# Finding the biaxial strain in the (010) plane that gives Cs2Pb2IBr5 (Cmmm) a chosen minimum direct gap

For Cs2Pb2IBr5 (Cmmm), the minimum direct gap is to reach 1.43 eV, within 0.01 eV. The biaxial strain in the (010) plane needed for this is found with PBEsol calculations in GPAW. The calculations cover only the settings -0.8, 0, +0.8 and +1.6 %.

The first run, at 0 %, gives 1.40 eV. This is below the target. A second run, at +0.8 %, is needed to find the direction. It gives 1.43 eV. This lies close enough to the target of 1.43 eV. The search stops after two runs.